For GaBi2SbTe6 (Cm), the biaxial strain in the (100) plane is sought that yields a mean nearest-neighbour distance of 2.960 Å, with a tolerance of 0.002 Å. Answers are obtained from rev-vdW-DF2 calculations carried out with VASP. Calculations could be carried out only at -1.5, -0.75, 0, +0.75 and +1.5 %.

A first calculation is made at +0.75 %, giving 2.968 Å. The current value is too high. As stretching a crystal usually moves its atoms apart, the appropriate next setting is -0.75 %, for which the calculation returned 2.953 Å. A linear estimate based on the last two runs places the target near -0.05 %. The closest available setting is 0 %, which yields 2.960 Å. The value thus meets the target of 2.960 Å within the stated tolerance, and the search ends here after three runs.